## Mean nearest-neighbour distance of ZrO2 (Pca2_1) as a function of biaxial strain in the (001) plane

We asked at which biaxial strain in the (001) plane the mean nearest-neighbour distance of ZrO2 (Pca2_1) reaches 2.078 Å, to within 0.002 Å, and answered this with rigid-ion Morse calculations in LAMMPS 22 Jul 2025. Only the settings -3, -2, -1 and 0 % are accessible in these calculations.

At 0 %, the first calculation yields 2.107 Å. At this point the value is too high. It is known that stretching a crystal usually moves its atoms apart. Following this, we chose −2 %, which gives 2.087 Å. Fitting a straight line to the last two points gives an estimate of about −2.9 %. The next run is at the nearest available setting, −3 %, and gives 2.077 Å. The result falls within the tolerance, which completes the search after three runs.